**Selection from crystals of space group Imma by formation energy**

The question was which of 16 crystals of space group Imma has a formation energy of −2.0270 eV/atom, within 0.1000 eV/atom. The formation energy was calculated with LDA in VASP, for one candidate at a time.

Earlier calculations have already provided the mean nearest-neighbour distance of every candidate. These values are listed here:

```
candidate  mean nearest-neighbour distance (Å)
MgGe2O4                                 1.9153
WMoO6                                   1.8144
MgSn2O4                                 2.0840
MgZnCu                                  2.5968
ScAlMgO4                                1.9459
MgCuHg                                  2.6717
ScAlN2                                  2.0944
ZrSnS4                                  2.5354
HgPtPb                                  2.7986
InPtPb                                  2.7842
AgPtPb                                  2.8041
RbVMnO6                                 1.9275
NaAlH2CO5                               1.3351
MgSi2O4                                 1.7776
AlPtPb                                  2.7041
ScZnAlO4                                1.9411
```

Earlier results for crystals of space group Imma show that those with a larger mean nearest-neighbour distance mostly have a higher formation energy, and this was used to guide the choice of candidates. For MgCuHg, the first candidate, the formation energy came out as −0.1086 eV/atom. The result exceeded the target, and RbVMnO6, whose mean nearest-neighbour distance was 1.9275 Å, was chosen for its smaller mean nearest-neighbour distance. It gave −2.0360 eV/atom. The search ended with RbVMnO6: its value of −2.0360 eV/atom meets the target, after two runs.